The aim is to identify the biaxial strain in the (001) plane for which SiGeSn2O8 (Imm2) exhibits a band gap of 2.105 eV within 0.010 eV. The calculations employ r2SCAN as implemented in VASP 6.6.1. All calculations were performed on structures previously relaxed at the PBE level. The available runs are restricted to settings of -3.6, -2.4, -1.2 and 0 %.

An initial calculation at 0 % yields 2.014 eV. A result that is too low at the outermost setting leaves only one direction open. The subsequent run therefore used -1.2 %, for which the value was 2.099 eV. This falls within the tolerance, and the search is accordingly concluded.